For Ge3Sn5O8 (Cm), the pressure is sought that yields a density of 6.011 g/cm³, with a tolerance of 0.020 g/cm³. Answers are obtained from rev-vdW-DF2 calculations carried out with VASP. The available runs are restricted to settings of 0, 0.5, 1 and 1.5 GPa.

At 1.5 GPa, the first result is 6.098 g/cm³.

The value obtained so far is too high. Since pressure raises the density, the next run used 0.5 GPa, which gave 5.898 g/cm³.

From a linear estimate through the last two points, the target is expected near 1.07 GPa. We therefore run at 1 GPa, the closest available setting, and obtain 6.001 g/cm³.

The value thus meets the target of 6.011 g/cm³ within the stated tolerance, and the search ends here after three runs.